The question is which thickness of a film with (010) faces gives Zr2HfTiN2 (Amm2) a mean nearest-neighbour distance of 2.1503 Å, with a tolerance of 0.0010 Å. PET-OMAD-S calculations in UPET settle it. Only the settings 3.8, 7.7, 11.5 and 15.4 Å are available for calculation, and no values in between can be run.

The first run, at 15.4 Å, gives 2.1537 Å. The first run used the setting at one end of the range, and its result was too high. Only settings on one side remain, so the next run used 11.5 Å, which gave 2.1505 Å. Since the result is within the tolerance, the search ends.